# Matching the birefringence of AgPN2 (I-42d) to a target by changing the pressure

Calculations with PBEsol in VASP are used to find at which pressure the birefringence of AgPN2 (I-42d) comes to -0.0772, within 0.0006. Only the settings 0, 4, 8, 12 and 16 GPa can be used.

A first calculation at 8 GPa yields -0.0714. The result exceeds the target. With one point the direction is unknown, so we try 12 GPa, which gives -0.0741.

From a straight line through the last two points, the target lies at about 16.6 GPa. The run at 16 GPa gives -0.0770. This lies within the tolerance. The search stops here, after three runs.